### Finding the biaxial strain in the (001) plane that gives TiO2 (I4_1/amd) a chosen strain normal to the plane

We want to find the biaxial strain in the (001) plane at which TiO2 (I4_1/amd) has a strain normal to the plane of −3.2 %, give or take 0.4 %. To get there we run PET-OMAD-S calculations in UPET 0.3.1. The list of possible settings is short: -2.4, -1.2, +1.2 and +2.4 %. Nothing outside that list can be run.

We begin at +1.2 %, which gives −1.7 %.

The value so far is too high. We know that a crystal that is stretched in a plane usually gets thinner across it, so the next setting should be on the side this points to. That is +2.4 %, and it gives −3.2 %.

This is close enough to −3.2 %, and we can stop after two runs.